## Screening of point defects in crystals that contain germanium for a target substitution energy

The substitution energy of 12 point defects in crystals that contain germanium is computed candidate by candidate at the r2SCAN level in VASP until a value of 1.985 eV within 0.200 eV is obtained.

For each candidate, the change in volume per atom obtained in earlier calculations is summarised in the table below.

\begin{tabular}{lrrr}
\hline
candidate & crystal structure & defect & change in volume (\%) \\
\hline
SiGeO4 & Cmmm & In-doped, cell of 24 atoms & 5.5 \\
Si3GeC2 & I-4m2 & As-doped, cell of 30 atoms & 0.1 \\
ZrGeO4 & I4\_1/a & Si-doped, cell of 24 atoms & -1.5 \\
CaHgGeSb2 & P-6m2 & Sc-doped, cell of 30 atoms & -2.0 \\
MgGeO3 & R-3 & In-doped, cell of 40 atoms & 3.5 \\
Ti4AlGeC2 & P-6m2 & Si-doped, cell of 32 atoms & -0.4 \\
GeSn & P3m1 & Pb-doped, cell of 24 atoms & 2.6 \\
Si4GeC3 & Amm2 & Sb-doped, cell of 32 atoms & 1.3 \\
CdGeP2 & I-42d & Mg-doped, cell of 32 atoms & -0.3 \\
Pt4SiGe & Cmmm & In-doped, cell of 24 atoms & 2.1 \\
Si13Ge3 & Cm & P-doped, cell of 32 atoms & -0.6 \\
Si3Ge3SnC & Pmm2 & In-doped, cell of 32 atoms & -1.3 \\
\hline
\end{tabular}

The choice of candidates is guided by earlier results for point defects in crystals that contain germanium, in which those with a larger change in volume per atom mostly show a higher substitution energy. Calculation of the first candidate, Si-doped Ti4AlGeC2, gives 0.151 eV. Since this result is too low, a crystal with a larger change in volume per atom is selected next: Sb-doped Si4GeC3, with 1.3 %, which gives 2.085 eV. The target of 1.985 eV is thus met by this crystal, and no further candidates were examined.